Wanted is the strain along [001] under uniaxial stress at which the uniaxial stress of BaSrZr2O6 (Pmm2) comes to −3.815 GPa, give or take 0.600 GPa. The answer comes from calculations with MACE-MPA-0 in MACE 0.3.16. Runs are possible only at -3, -1.5, +1.5 and +3 %.

A first calculation at +1.5 % yields 2.301 GPa. So far the value is too high. It is known that more stretching needs more tensile stress. This points to −1.5 % as the next setting. The result is −3.426 GPa. This is within the tolerance of the target. The search ends with two runs in total.